## Setting the band gap of SnPbO2 (P4/nmm) by varying the number of layers

The task is to find the number of layers at which SnPbO2 (P4/nmm) has a band gap of 0.89 eV, to within 0.06 eV. Each run uses LDA in Quantum ESPRESSO 7.5. The structures used here come from an earlier relaxation with rev-vdW-DF2. Runs can only be done at 1, 2, 3 and 4 layers. Nothing in between is available.

The search begins at 1 layer, with a result of 2.48 eV.
With the first run at an extreme setting giving too high a value, there was only one way to go, and 2 layers was run next, giving 1.67 eV.
The target is still ahead in the same direction. At 4 layers, the result is 0.86 eV.
That is close enough to the target of 0.89 eV, so the search stops here after three runs.

All runs from this section appear below in the order of calculation.

```
layers	band gap (eV)
1	2.48
2	1.67
4	0.86
```